The task was to find the strain along [001] under uniaxial stress at which the volume per atom of HfGa2Co2 (I4/mmm) reached 14.621 Å³, within 0.006 Å³. This was answered with calculations using SevenNet-l3i5 in SevenNet. Calculations were possible only at -1, 0, +1 and +2 %, so the search was restricted to these settings.

A first run was made at 0 %. It gave 14.605 Å³. The value at that point was too low. Since stretching a crystal usually gives it more volume, the next run used +1 %, which gave 14.636 Å³. Both 0 % and +1 % were run, and their results bracketed 14.621 Å³ without either falling inside the tolerance. The nearer one was +1 %, which gave 14.636 Å³. Joining the two results by a straight line suggested that the target would be met at about +0.5 %.